At which thickness of a film with (010) faces does the density of states near the Fermi level of FeTe2 (Pnnm) reach 0.73 states/eV per atom, within 0.03 states/eV per atom? We answer this with PBEsol calculations in VASP 6.6.1. Only the settings 6.2, 9.2, 12.3 and 15.4 Å are available for runs.

We start at 15.4 Å and obtain 0.62 states/eV per atom. The first result, taken at an end of the range, was too low. This leaves only one direction open. Running with 12.3 Å gives 0.75 states/eV per atom. The value is close enough to the target, so the search ends after two runs.